We want the biaxial strain in the (001) plane that brings the volume per atom of Ca4Sb2O (I4/mmm) to 25.499 Å³, allowing 0.060 Å³ either way. Calculations with PBE+D3(BJ) in CP2K settle this. The settings we can compute are limited to -0.8, 0, +0.8 and +1.6 %.

At +1.6 %, the first run gives 25.643 Å³. With the value too high at this point, the physics helps: stretching a crystal usually gives it more volume. Following that, the next setting is 0 %, which gave 25.041 Å³. With the target between the values at 0 % and +1.6 %, a run at +0.8 %, which sits between them, is the obvious next step. It gives 25.343 Å³. The target of 25.499 Å³ lies between the results for +0.8 % and +1.6 %, which are neighbouring settings, but neither is within the tolerance. The closer one is +1.6 %, with 25.643 Å³. A straight line between the two results reaches the target at about +1.22 %.